**What biaxial strain in the (100) plane gives Co3Ag3Sn2 (Pmm2) the density we are after**

You wanted to know what biaxial strain in the (100) plane brings the density of Co3Ag3Sn2 (Pmm2) to 9.403 g/cm³, give or take 0.020 g/cm³. I ran PBE calculations in VASP 6.6.1 to find out. The set-up only allows runs at -2, -1, 0, +1 and +2 %, so I can't check any intermediate values.

I started at 0 %, which gave 9.308 g/cm³.

Because stretching a crystal usually lowers its density, a value that is too low tells you which side of the range to search. I therefore went to -1 % and got 9.405 g/cm³.

That falls within the tolerance, so no further runs were needed.

Exactly 9.403 g/cm³ would, by interpolation between the runs, correspond to about -0.98 %.